Goal: find the strain along [010] under uniaxial stress at which Zn3SeS2 (C222) has a density of 4.82 g/cm³ (±0.01 g/cm³). All runs used PBE in VASP. Runs are only available at -2.4, -1.2, 0, +1.2 and +2.4 %.

Starting at -2.4 %: 4.93 g/cm³.

Since stretching a crystal usually lowers its density and the value so far is too high, 0 % is the next setting to try. It gives 4.88 g/cm³.

The last two runs, joined by a straight line, put the target near +2.9 %. The closest available, +2.4 %, gives 4.82 g/cm³.

This is within the tolerance, and the search is done.